The question is which biaxial strain in the (001) plane brings the mean nearest-neighbour distance of Mg2Sn (antifluorite) to 2.96 Å, within 0.01 Å. Calculations with PBEsol in VASP 6.6.1 answer it. The available settings are -1.5, 0, +1.5 and +3 %. No others can be run.

Starting at 0 % yields 2.92 Å.

So far the result is too low. Since stretching a crystal usually moves its atoms apart, the next setting is +3 %. It gave 2.96 Å. This meets the target of 2.96 Å within the tolerance. The search stops after two runs.